For HfSn3S8 (R-3m), the aim is to find the strain along [1-100] under uniaxial stress at which the volume per atom comes to 24.20 Å³, within 0.01 Å³, using PBE calculations in VASP 6.6.1. Only the settings -1.5, -1, -0.5 and 0 % were available for the runs.

A first run is made at 0 % and gives 24.27 Å³. It is known that stretching a crystal usually gives it more volume. With the present value too high, the next run therefore uses -1 %, which yields 24.14 Å³.

From a straight line through the last two points, about -0.54 % should reach the target. Running at the nearest setting, -0.5 %, gives 24.20 Å³. With this value inside the tolerance, the search is complete after three runs.

For reference, every run discussed in this section is collected in the following table in chronological order.

```json
[
  {"strain (%)": 0, "volume per atom (Å³)": 24.27},
  {"strain (%)": -1, "volume per atom (Å³)": 24.14},
  {"strain (%)": -0.5, "volume per atom (Å³)": 24.20}
]
```